Searching crystals of space group P4/mmm for a given density

The workflow calculates the density of 11 crystals of space group P4/mmm, one at a time. It stops when a result lies within 0.40 g/cm³ of 14.31 g/cm³. The calculations use PBE+D3(BJ) in VASP 6.6.1.

For all candidates, the mean atomic mass is known in advance. It is listed in the following table.

```
candidate	mean atomic mass (u)
Rb2As	82.0
TiAs	61.4
CuAu	130.3
KYSi4	40.1
In3As	104.8
MnPt	125.0
AlSe4	68.6
SnTe	123.2
NaI4	106.1
FeSi2	37.3
PN	22.5
```

Earlier results for crystals of space group P4/mmm show that those with a higher mean atomic mass mostly have a higher density. This guides the choice of candidates. The search starts with PN. The result is 4.02 g/cm³. The target is higher than this result. The next choice is SnTe, whose mean atomic mass is higher, at 123.2 u. It gives 7.30 g/cm³. The result lies below the target. The search moves to a higher mean atomic mass. The next candidate is CuAu, with 130.3 u. It yields 15.08 g/cm³. From the two latest results, a linear estimate puts the target at a mean atomic mass of 129.6 u. The next candidate is MnPt, whose mean atomic mass is 125.0 u. The calculation gives 14.14 g/cm³. Its result matches the target of 14.31 g/cm³ within the tolerance. This crystal is the one sought.